Target formation energy among crystals of four elements

Which of 10 crystals of four elements has a formation energy of −1.49 eV/atom, within 0.06 eV/atom? Candidates are calculated one at a time with HSE06 in the unnamed code.

For all candidates, the mean atomic mass is known in advance, as listed below.

| candidate | structure | mean atomic mass (u) |
|---|---|---|
| Y3Sc2InN6 | C2/m | 46 |
| GaIn2SbAs2 | P3m1 | 95 |
| Cu2B2Te3S | C2 | 70 |
| KBaHf2O6 | Fm-3m | 63 |
| MgBeGe2As4 | I-4 | 60 |
| In5As2PN2 | R3m | 78 |
| TiWSi2Ge2 | F222 | 72 |
| ZrTiMoN3 | Imm2 | 46 |
| GaCdCuS3 | Cc | 57 |
| Zr4Ti4CuAg3 | I4mm | 79 |

Among crystals of four elements, a higher mean atomic mass mostly goes with a higher formation energy. This is known from earlier results. We use it to choose the next candidate.

1. Candidate 1 is Cu2B2Te3S. Its formation energy is −0.05 eV/atom.
2. This result is too high, so the next candidate should have a lower mean atomic mass. It is Y3Sc2InN6, with a mean atomic mass of 46 u, and gives −1.51 eV/atom.

The crystal therefore meets the target. No further candidates were examined.